The question here is which biaxial strain in the (0001) plane brings the density of Bi2Te2S (R-3m) to 7.97 g/cm³, within 0.01 g/cm³. We answer it with PBEsol+D3(BJ) calculations in SIESTA. Runs are possible at 0, +1.2, +2.4 and +3.6 %, and at no other settings.

The first run, at +3.6 %, gives 7.74 g/cm³. Physics gives a clear hint here, since stretching a crystal usually lowers its density. As the value so far is too low, the next step is +2.4 %, which yields 7.81 g/cm³. A linear estimate from the last two runs points to about -0.3 %. The nearest setting we can use is 0 %, and it gives 7.96 g/cm³. That is within the tolerance, so the search ends here after three runs.

All of the runs mentioned so far are collected below, in the order they were done.

| strain (%) | density (g/cm³) |
|---|---|
| 3.6 | 7.74 |
| 2.4 | 7.81 |
| 0 | 7.96 |